Which biaxial strain in the (0001) plane brings the density of MgZnTe2 (P3m1) to 4.582 g/cm³, give or take 0.010 g/cm³? The answer comes from PBE+D3 calculations in VASP 6.6.1. At present, the runs are limited to -2.4, -1.2, 0, +1.2 and +2.4 %.

The search opens with a run at 0 %, which gives 4.650 g/cm³. The value so far is too high. Since stretching a crystal usually lowers its density, the next run uses +2.4 %, which gives 4.506 g/cm³.

By a linear estimate from the last two runs, the target lies at about +1.1 %. Running at +1.2 %, the nearest available setting, gives 4.577 g/cm³. With the target of 4.582 g/cm³ met within the tolerance, the search ends.

Each run mentioned so far is given below, in order of execution.

```
strain (%)	density (g/cm³)
0	4.650
2.4	4.506
1.2	4.577
```